The question addressed here is at which biaxial strain in the (001) plane the strain normal to the plane of Ni3Cu3Sn2 (Amm2) comes to 1.8 % within 0.2 %. Calculations with PBEsol in VASP provide the answer. Runs can be carried out at -1.5, -0.75, +0.75 and +1.5 %, and at no other setting.

The search begins at −0.75 %, where the result is 0.8 %.

The value obtained so far is too low. Since a crystal that is stretched in a plane usually gets thinner across it, the next run uses −1.5 %, which gives 1.7 %.

The result therefore matches the target of 1.8 % within the tolerance, and no further runs are needed.